### Which strain along a shortest lattice vector under uniaxial stress gives BN (single layer) the minimum direct gap we want?

The goal is to find the strain along a shortest lattice vector under uniaxial stress that brings the minimum direct gap of BN (single layer) to 5.34 eV, with a tolerance of 0.01 eV. Each run is an r2SCAN calculation in the unnamed code. The available runs cover -2.4, -1.2, 0, +1.2 and +2.4 %, and no other settings.

The first run, at -2.4 %, gives 5.45 eV.

With 0 %, the next run gives 5.37 eV. This is the only direction left, because the first run used the last setting at one end of the range and its value was too high.

Drawing a straight line through the last two results, we expect the target at about +0.9 %. We run at the closest available setting, +1.2 %, and get 5.34 eV.

That is close enough to the target of 5.34 eV, and we stop after three runs.